The goal is a band gap of 2.033 eV, within 0.090 eV. There are 12 crystals that contain lead to choose from, and each is calculated with HSE06@PBE in GPAW only when needed. Structures were not relaxed with the method used here but earlier, with PBE. The mean atomic mass of each candidate is already known and is listed below:

```
candidate            mean atomic mass (u)
Ag2PbO2 (C2/c)                      90.99
BaZr2PbO6 (P4/mmm)                  62.30
ZnCdSnPb2Se5 (Cm)                  110.58
Si3GeSnPbN8 (Pm)                    42.49
MgPbSeS (R3m)                       85.63
Ag2GePbSe4 (I-4)                   101.43
Cs2GePbI6 (P4/mmm)                 130.71
Cs2GePbCl6 (P4/mmm)                 75.84
CsPbCl2F (Cmmm)                     86.00
Pb2TeS (C2/m)                      143.51
CsPbI2Cl (P4/mmm)                  125.87
Cs2GePbBr6 (P4/mmm)                102.51
```

Earlier results for crystals that contain lead show that those with a higher mean atomic mass mostly have a smaller band gap, and this guides the choice.

We start with BaZr2PbO6. Its band gap comes out as 4.674 eV. That is too high, so the next candidate should have a higher mean atomic mass: Cs2GePbI6, with 130.71 u. It gives 1.274 eV. Next, a linear estimate from the last two results gives a mean atomic mass of about 115.44 u, so ZnCdSnPb2Se5 (110.58 u) is calculated. It gives 0.841 eV. Contrary to the rule of thumb, the result for ZnCdSnPb2Se5 lies further from the target, which shows that mean atomic mass is not all that matters. We carry on. With the value below the target, Cs2GePbCl6 is chosen for its lower mean atomic mass of 75.84 u. It yields 2.063 eV. Here the search ends, since this is the crystal we wanted.